## Adjusting the density of W2MoS9 (Cmmm) by varying the pressure

We look for the pressure that brings the density of W2MoS9 (Cmmm) to 3.833 g/cm³ within 0.020 g/cm³, calculating with PBE in VASP 6.6.1. We can perform runs at 0, 1.5, 3 and 4.5 GPa, but at no other settings.

We begin at 4.5 GPa, which yields 3.939 g/cm³. The present result is too high, and pressure raises the density. This points to 3 GPa as the next setting. There the value comes out at 3.867 g/cm³. Since the last step fell short, the search continues in the same direction to 0 GPa, which gives 3.713 g/cm³. With the target between the values at 0 GPa and 3 GPa, the next setting is 1.5 GPa, which lies between them. The result is 3.792 g/cm³. No available setting meets the target. The neighbouring settings 1.5 GPa and 3 GPa give results on either side of 3.833 g/cm³, yet both fall outside the tolerance. Of the two, 3 GPa comes closest at 3.867 g/cm³, and linear interpolation places the target at about 2.3 GPa.